At what biaxial strain in the (100) plane is the band gap of CdCu2SiTe4 (I-42m) equal to 1.006 eV, within 0.007 eV? HLE16 calculations in VASP 6.6.1 give the answer. Before these calculations, each structure was relaxed with HSE06. Calculations can be done at -4.5, -3, -1.5 and 0 % and at no other setting.

The search starts at -1.5 %, with a result of 1.026 eV. The value is above the target. With one run the direction is unknown, so a second run follows at 0 %. It gives 1.043 eV. The last two results, joined by a straight line, hit the target at about -3.3 %. A run at -3 %, the nearest setting, gives 0.990 eV. Between -3 % and -1.5 % the result crosses 1.006 eV, yet neither setting lands within the tolerance. No setting in between is available. The nearest result is 0.990 eV, from -3 %. Interpolating linearly gives about -2.3 %.